This section finds the share of P replaced by N that gives BP (zinc blende) a density of 3.079 g/cm³, within 0.030 g/cm³. All runs used LDA as implemented in CP2K 2026.2. Only 0, 25, 50, 75 and 100 % are available as settings for the runs.

The first run, at 100 %, gives 3.583 g/cm³. An extreme setting was tried first. It gave a value that was too high, which left settings on one side only. The second run, with 50 %, gave 3.279 g/cm³. From a straight line through the last two results, the target lies at about 17 %. At 25 %, the closest setting, the value is 3.172 g/cm³. A straight line through the last two runs reaches the target at about 3 %. The nearest available setting is 0 %, which gives 3.065 g/cm³. The result is close enough to 3.079 g/cm³, so no further runs were needed.